# Solution: the biaxial strain in the (001) plane needed for a given density of Nb (bcc)

At which biaxial strain in the (001) plane does the density of Nb (bcc) reach 8.54 g/cm³, within 0.01 g/cm³? Calculations with r2SCAN in VASP answer this. We are restricted to runs at 0, +0.8, +1.6 and +2.4 %.

A first run is made at +2.4 %, and it gives 8.44 g/cm³.

It is known that stretching a crystal usually lowers its density. Since the value so far is too low, this points the search toward +1.6 %, and that setting gives 8.49 g/cm³.

A linear estimate based on the last two runs gives about +0.80 %. Running at the nearest setting, +0.8 %, yields 8.54 g/cm³.

Since this value lies within the tolerance, no further run is needed.

The runs described so far are summarised in the following table, in the order they were made.

| strain (%) | density (g/cm³) |
|---|---|
| 2.4 | 8.44 |
| 1.6 | 8.49 |
| 0.8 | 8.54 |